# Finding the pressure that gives VMoSe2S2 (P-6m2) the wanted density of states near the Fermi level

At what pressure does VMoSe2S2 (P-6m2) reach a density of states near the Fermi level of 0.43 states/eV per atom, within 0.01 states/eV per atom? To find out, I run calculations with LDA in CP2K. Runs are possible only at the following settings: 0, 1.5, 3 and 4.5 GPa.

The run at 4.5 GPa comes out at 0.45 states/eV per atom. The value from the first run, taken at an end of the range, was too high. The settings left to try all lie on the same side of it. Of these, 1.5 GPa is next, with a result of 0.40 states/eV per atom. A linear estimate from the last two points puts the target near 3.3 GPa. I run at 3 GPa, the closest setting, and get 0.43 states/eV per atom. That is close enough to the target of 0.43 states/eV per atom, and the search stops after three runs.